We search 11 crystals that contain aluminium for one with a formation energy of -0.55 eV/atom, within 0.06 eV/atom, computing candidates one by one with PBE in VASP.

For each candidate, the volume per atom from earlier calculations is as follows.

\begin{tabular}{lrr}
\hline
candidate & structure & volume per atom (Å³) \\
\hline
LiAl & Fd-3m & 16.0 \\
Al2GaNi4Ge & P4/mmm & 12.3 \\
AlGa5P2N4 & P3m1 & 14.3 \\
La2AlRuO6 & P4/mmm & 11.8 \\
AlB3N4 & P-43m & 7.1 \\
Al3BSbAs2P & Amm2 & 21.8 \\
AlGaHg2O4 & P-3m1 & 13.2 \\
AlPtIr & P3m1 & 14.7 \\
Sc8AlGaN10 & P-1 & 11.1 \\
AlGa3Sb2As2 & Pmm2 & 26.9 \\
AlCoNi & half-Heusler & 13.8 \\
\hline
\end{tabular}

Earlier results for crystals that contain aluminium show that those with a larger volume per atom mostly have a higher formation energy. This guides the choice of candidates.

First up is La2AlRuO6: -2.64 eV/atom. Since the result falls short, the next pick has a larger volume per atom: Al3BSbAs2P at 21.8 Å³, yielding -0.23 eV/atom. Above target, so we choose a smaller volume per atom. LiAl (16.0 Å³) gives -0.19 eV/atom. This run on LiAl went the wrong way, showing that volume per atom is not the only factor. We continue the search. With the result too high, we turn to AlGaHg2O4, which has a smaller volume per atom (13.2 Å³). Result: -1.46 eV/atom. The linear estimate from the last two results is a volume per atom of about 15.2 Å³. AlPtIr, with 14.7 Å³, is nearest among those left and gives -0.56 eV/atom. This crystal is the one sought, so the search ends after five runs.